## Locating a given formation energy among crystals that contain lithium

The aim is to identify, among 10 crystals that contain lithium, a crystal whose formation energy is -1.697 eV/atom to within 0.080 eV/atom. Candidates are calculated one after another with MACE-MPA-0 using MACE. The mean nearest-neighbour distance of each candidate is known from earlier calculations and is listed below.

```
candidate              mean nearest-neighbour distance (Å)
Li3TaTe2Se2 (Cc)                                     2.544
CaLi4HgSn2 (R-3m)                                    2.845
LiAsO3 (R-3)                                         1.892
Li2CuO2 (Immm)                                       1.972
LiAg3Rh2O6 (C2/m)                                    2.048
K5Li3O4 (P-43m)                                      2.592
Li2AlGaO4 (C2/m)                                     1.991
Li2MnSnS4 (I-42m)                                    2.424
LiAgTe (half-Heusler)                                2.871
BaLi2MgP2O8 (P-3)                                    1.756
```

For crystals that contain lithium, earlier results indicate that mean nearest-neighbour distance and formation energy mostly rise together. Candidates with a larger mean nearest-neighbour distance are therefore expected to have a higher formation energy. For Li3TaTe2Se2, the first crystal calculated, the formation energy is -0.885 eV/atom. The value is above the target. Next comes a crystal with a smaller mean nearest-neighbour distance: LiAg3Rh2O6, at 2.048 Å. Its result is -0.829 eV/atom. The result for LiAg3Rh2O6 does not follow the rule of thumb and lies further from the target. The mean nearest-neighbour distance alone is thus an incomplete guide. To bring the result down, a crystal with a smaller mean nearest-neighbour distance is chosen, namely BaLi2MgP2O8 at 1.756 Å, and it yields -2.774 eV/atom. A straight line through the last two results puts the target at a mean nearest-neighbour distance of about 1.918 Å. Of the remaining candidates, LiAsO3 comes nearest (1.892 Å) and gives -1.720 eV/atom. This crystal is the one that was sought, and the search ends here.